For AlGaCu6 (Pmm2), we look for the pressure that brings the volume per atom to 12.140 Å³, within 0.050 Å³. Each setting is calculated with PBEsol, using GPAW. Possible runs are restricted to the settings 0, 5, 10 and 15 GPa.

We start at 10 GPa and obtain 11.442 Å³.

So far the result is too low. From physics we know that pressure lowers the volume per atom. Following that, the next run is at 0 GPa, which gives 12.123 Å³.

That is close enough to the target 12.140 Å³, and the search ends after two runs.